Which of 11 crystals that contain indium reaches a minimum direct gap of 1.662 eV, within 0.200 eV? HSE06 calculations in the unnamed code test one candidate at a time.

From earlier calculations, the candidates have the following volumes per atom:

```json
[
  {"candidate": "Ga4InP5", "structure": "R3m", "volume per atom (Å³)": 21.43},
  {"candidate": "LuIn3C3", "structure": "P6_3/mmc", "volume per atom (Å³)": 15.89},
  {"candidate": "AlIn2AsP2", "structure": "Cm", "volume per atom (Å³)": 24.62},
  {"candidate": "In4AsP3", "structure": "R3m", "volume per atom (Å³)": 26.37},
  {"candidate": "AlInAsP", "structure": "P3m1", "volume per atom (Å³)": 24.22},
  {"candidate": "La2ScInO6", "structure": "P2_1/c", "volume per atom (Å³)": 13.63},
  {"candidate": "GaIn2AsP2", "structure": "Cm", "volume per atom (Å³)": 24.67},
  {"candidate": "ScInB2O6", "structure": "R-3", "volume per atom (Å³)": 10.24},
  {"candidate": "ScAlIn2O6", "structure": "C2/m", "volume per atom (Å³)": 10.99},
  {"candidate": "In2BAsP2", "structure": "Cm", "volume per atom (Å³)": 20.88},
  {"candidate": "InGaZnO4", "structure": "R3m", "volume per atom (Å³)": 11.66}
]
```

Earlier results for crystals that contain indium show that a larger volume per atom mostly goes with a smaller minimum direct gap, which guides the choice.

Starting with Ga4InP5, the calculated minimum direct gap is 2.011 eV. To come down, the next choice is AlInAsP, whose volume per atom of 24.22 Å³ is larger. It gives 1.604 eV. With this result the search has found its crystal, after two runs.